### Cs2HgPbBr6 (P4/mmm): adjusting the pressure to reach a set lattice parameter c

For Cs2HgPbBr6 (P4/mmm), we look for the pressure at which the lattice parameter c comes to 11.26 Å, allowing a deviation of 0.03 Å. Each run uses SevenNet-0 in SevenNet. Calculations are available only at the following settings: 0, 1.5, 3 and 6 GPa.

A first calculation at 0 GPa returns 11.53 Å.

So far the result is too high. We know that pressure usually shortens the lattice parameters. Following that, the next run uses 3 GPa and yields 11.16 Å.

From a linear estimate based on the last two results, the target lies near 2.2 GPa. At 1.5 GPa, the closest setting, the result is 11.32 Å.

Between the neighbouring settings 1.5 GPa and 3 GPa lies the target, 11.26 Å, but neither result is within the tolerance. The search therefore ends without a match. The closest is 1.5 GPa, giving 11.32 Å. Interpolating in a straight line gives about 2.1 GPa.